The goal is a Debye temperature of 349.4 K, within 10.0 K. The candidates are 9 crystals of space group R-3. We compute them one by one using MACE-MPA-0 in MACE.

The table below lists the mean nearest-neighbour distance for each candidate. These values come from earlier calculations.

\begin{tabular}{lr}
\hline
candidate & mean nearest-neighbour distance (Å) \\
\hline
La2SnPbO6 & 2.212 \\
AlGaB2O6 & 1.508 \\
Sc2SnPbO6 & 2.118 \\
NaNbO3 & 2.015 \\
AlGaS3 & 2.395 \\
Sc2AlRuO6 & 1.957 \\
MgNi4S6 & 2.320 \\
Y2SnPbO6 & 2.184 \\
BaSnO3 & 2.204 \\
\hline
\end{tabular}

Among crystals of space group R-3, earlier results link the two properties. A larger mean nearest-neighbour distance mostly comes with a lower Debye temperature. That guides the next choice.

1. Take BaSnO3 first. It gives 304.1 K.
2. The result is too low, so the next mean nearest-neighbour distance should be smaller. Sc2SnPbO6 has 2.118 Å. It gives 418.9 K.
3. The last two results define a straight line. That line reaches the target near a mean nearest-neighbour distance of 2.170 Å. So we take Y2SnPbO6, at 2.184 Å, and get 353.1 K.

That is close enough to the target. This crystal is the one, and it took three runs to find.